For AgSbTe2 (P4/mmm), the share of Te replaced by Se is varied until the density comes within 0.02 g/cm³ of 7.27 g/cm³. All runs use PBEsol in VASP. The choice of setting is limited to 0, 25, 50, 75 and 100 %.

At 75 %, the first result is 7.21 g/cm³.
The result is too low. With only one point, the direction is unknown. A second run at 100 % gives 7.09 g/cm³.
Wrong direction. The search switches to 50 %. There the value is 7.26 g/cm³.
This lies close enough to the target of 7.27 g/cm³. The search stops after three runs.

The following table collects the runs discussed above, from first to last.

| share replaced (%) | density (g/cm³) |
|---|---|
| 75 | 7.21 |
| 100 | 7.09 |
| 50 | 7.26 |